I ask at which biaxial strain in its plane the film height of TiSe2 (single layer) reaches 3.16 Å, within 0.01 Å, and answer this with PBEsol calculations in GPAW. Calculations were feasible at -3, -1.5, 0, +1.5 and +3 % and at no other setting.

A first calculation at +1.5 % results in 3.07 Å. This is too low, and a single run does not show which direction to take, so I run a second calculation at +3 %. It gives 3.02 Å. The last two runs, joined by a straight line, put the target at roughly -1.2 %. At -1.5 %, the nearest available setting, I find 3.16 Å. This matches the target of 3.16 Å within the tolerance, so I stopped the search after three runs.